The biaxial strain in the (001) plane that brings the mean nearest-neighbour distance of Si3SnO8 (Immm) to 1.77 Å ± 0.01 Å is sought, using SevenNet-l3i5 in SevenNet 0.13.0. Permitted settings for the runs are -3, -2, -1 and 0 %. Intermediate values are not available.

Starting at -2 % gives 1.79 Å.

The value is too high. Since stretching a crystal usually moves its atoms apart, the next run uses -3 %, which gives 1.77 Å.

That meets the target within the tolerance. The search stops here after two runs.